# Search for a wanted formation energy among crystals of space group Imm2

Among 9 crystals of space group Imm2, the task is to find one with a formation energy of -0.346 eV/atom, within 0.040 eV/atom. The formation energy is calculated with PBE in Quantum ESPRESSO, one candidate at a time.

Previous calculations provide the volume per atom for all candidates, summarised here.

| candidate | volume per atom (Å³) |
|---|---|
| TaNbBi2 | 23.247 |
| AlWN2 | 9.765 |
| Ge2N2O | 14.272 |
| NaS2N | 25.340 |
| Ga5SbP4 | 22.497 |
| Ni4S5F3 | 17.211 |
| TiNbVN3 | 9.765 |
| Ti3MoN2 | 12.569 |
| NbW2Mo | 16.429 |

Among crystals of space group Imm2, a larger volume per atom has mostly gone together with a higher formation energy in earlier results, and the search uses this to choose the next candidate.

The search begins with NaS2N. Its formation energy is 0.042 eV/atom. This is too high, so the next candidate has a smaller volume per atom: Ga5SbP4, whose volume per atom is 22.497 Å³. It gives -0.339 eV/atom. This is the crystal the search was looking for.